Which of 8 films with (010) faces has an electron affinity of 3.842 eV, within 0.020 eV? The electron affinity is calculated with SCAN in GPAW 26.7.0, one candidate at a time. The geometries come from an earlier relaxation with PBE.

For every candidate, earlier calculations provide the band gap, listed below.

| candidate | crystal structure | film | band gap (eV) |
|---|---|---|---|
| GaIn2SbAs2(010) | Imm2 | 6.5 Å | 0.43 |
| Ga3AlAs4(010) | Cm | 8.1 Å | 1.65 |
| YF3(010) | Pnma | 10.4 Å | 7.88 |
| Al2GaAs2P(010) | Imm2 | 18.0 Å | 1.32 |
| AlGa4P5(010) | Imm2 | 9.7 Å | 1.27 |
| Ga3Sb2P(010) | Imm2 | 12.7 Å | 0.35 |
| Al3GaAs3P(010) | Cm | 10.0 Å | 1.13 |
| Ga3AsP2(010) | Imm2 | 11.8 Å | 1.23 |

In earlier results for films with (010) faces, a smaller electron affinity mostly came with a larger band gap, so the band gap serves as a guide.

1. The search opens with YF3(010), and the result is 1.749 eV.
2. Since the value falls short, we turn to Ga3AlAs4(010), with a smaller band gap of 1.65 eV. The result is 3.854 eV.

That matches 3.842 eV closely enough, so this crystal is the one.